**Searching crystals that contain oxygen for a target bulk modulus**

We search 11 crystals that contain oxygen for a bulk modulus of 172.1 GPa, with a tolerance of 6.0 GPa, calculating one candidate at a time with SevenNet-0+D3(BJ) in SevenNet 0.13.0.

From previous calculations we already know the volume per atom of each candidate. These values are collected in the following table.

```
candidate       structure  volume per atom (Å³)
SrTl2O2              R-3m                21.170
Mg2ZrTi3O10            Cm                12.024
Ti2Si2SN4O             Cm                12.941
HfTi2SiO8            C2/m                10.251
AlGaCu2O4           P-3m1                10.528
NaLi3Ta2Nb2O12         Cm                14.822
GaInCu2O4            Pmma                12.560
KLaSn2O6             Amm2                13.575
Li6PIO5             F-43m                11.395
BaSrTiSnO6          F-43m                13.236
SnSiO4               Pmmm                10.187
```

To guide the choice, we rely on earlier results for crystals that contain oxygen: where the volume per atom is larger, the bulk modulus is mostly lower. The search begins with Li6PIO5, for which the result is 62.2 GPa. This is too low, so the next candidate should have a smaller volume per atom: SnSiO4, with 10.187 Å³. It gives 226.1 GPa. A straight line through the last two results puts the target at a volume per atom of about 10.585 Å³. Of the remaining candidates, AlGaCu2O4 comes nearest (10.528 Å³), and it gives 172.7 GPa. The target of 172.1 GPa is met within the tolerance, so this is the crystal we wanted.